Finding the strain along [100] under uniaxial stress that gives RbCdGeAs2 (P-1) a desired volume per atom

The question addressed here is at which strain along [100] under uniaxial stress the volume per atom of RbCdGeAs2 (P-1) reaches 28.86 Å³, within 0.04 Å³, and it is answered by PBE calculations in VASP. Calculations are available only at -3.6, -2.4, -1.2 and 0 %, so the answer can be given only in terms of these settings.

Starting at 0 %, the first run returns 29.37 Å³. It is established that stretching a crystal usually gives it more volume. As the value found up to this point is too high, the search continued at -1.2 %, where the calculation gave 29.16 Å³.

From a straight line through the last two results, the target should be reached at about -2.9 %, and the run at the nearest available setting, -2.4 %, yields 28.95 Å³. Continuing in the same direction, since the last step did not go far enough, the next run at -3.6 % gives 28.74 Å³. At this point the search stops without success. The results for -3.6 % and -2.4 % enclose the target of 28.86 Å³, yet these neighbouring settings both miss the tolerance. Of the two, -2.4 % comes closest with 28.95 Å³, and a linear estimate between them puts the target at approximately -2.9 %.